## The Young's modulus of crystals of space group Pm-3m: locating a match

The task: find, among 8 crystals of space group Pm-3m, a crystal whose Young's modulus equals 305 GPa to within 20 GPa. r2SCAN+rVV10 calculations in the unnamed code handle one candidate at a time. Earlier calculations give the mean nearest-neighbour distance of each candidate, as the following table lists.

```
candidate  mean nearest-neighbour distance (Å)
Sn3PbTe4                                3.1867
Yb3SnO                                  2.5606
Ca3SnO                                  2.5979
Mg3SnO                                  2.3463
Ti4CN3                                  2.1231
Mg3ZnO4                                 2.1063
SnPb3Te4                                3.2271
Ti4C3N                                  2.1470
```

Among crystals of space group Pm-3m, a larger mean nearest-neighbour distance mostly goes with a lower Young's modulus, according to earlier results. This guides our choice of candidates.

A first calculation for Mg3SnO yields 133 GPa.

Since the value is too low, we choose Mg3ZnO4, with a smaller mean nearest-neighbour distance of 2.1063 Å, and obtain 296 GPa.

This meets the target 305 GPa, so this crystal is the one we look for. The search ends after two runs.